Identification of a crystal of prescribed shear modulus among crystals that contain tin

A shear modulus of 19.0 GPa, within 3.0 GPa, was sought among 10 crystals that contain tin by calculating one candidate at a time with SevenNet-l3i5 in SevenNet 0.13.0. The following table gives the volume per atom of the candidates, taken from earlier calculations.

| candidate | structure | volume per atom (Å³) |
|---|---|---|
| Sn2Te3Se | R-3m | 33.782 |
| Sr2HfSnO6 | P4/m | 13.874 |
| SiSn2Pb | R3m | 34.253 |
| ZrHf2SnO8 | Cmmm | 12.856 |
| Ti2GeSnO6 | Fm-3m | 11.993 |
| Fe2SnPb3 | Fmm2 | 21.568 |
| CoAg4PdSn2 | Pm | 17.675 |
| Na6ZnAlSn | C2/m | 28.354 |
| Mg2GeSnO6 | Cm | 12.242 |
| GeSnPb2 | P3m1 | 35.030 |

In the search, use was made of the tendency, seen in earlier results for crystals that contain tin, of a larger volume per atom to go mostly with a lower shear modulus.

For GeSnPb2, the first candidate, the calculation gave 5.4 GPa. A crystal with a smaller volume per atom was needed after this low value, and Sn2Te3Se, at 33.782 Å³, was calculated, giving 7.5 GPa. As the value fell short of the target, Fe2SnPb3, whose volume per atom is smaller at 21.568 Å³, was calculated next and gave 15.7 GPa. Drawing a straight line through the last two results gives a volume per atom of about 16.653 Å³. Calculation of CoAg4PdSn2, the nearest remaining candidate at 17.675 Å³, yielded 19.0 GPa. With this, the sought crystal was found after four runs in total.